Question: at which share of P replaced by N does the lattice parameter b of Ga5As2P3 (R3m) reach 3.7073 Å, within 0.0200 Å? Calculations with PBE in VASP 6.6.1 answer it. Calculations can be done at 0, 33.3, 66.7, 83.3 and 100 % and at no other settings.

At 100 %, the first run gives 3.5410 Å.

The opening run took the outermost setting and fell short of the target. This leaves a single direction open. Moving to 66.7 % gives 3.7028 Å.

This is within tolerance of the target, so the search ends.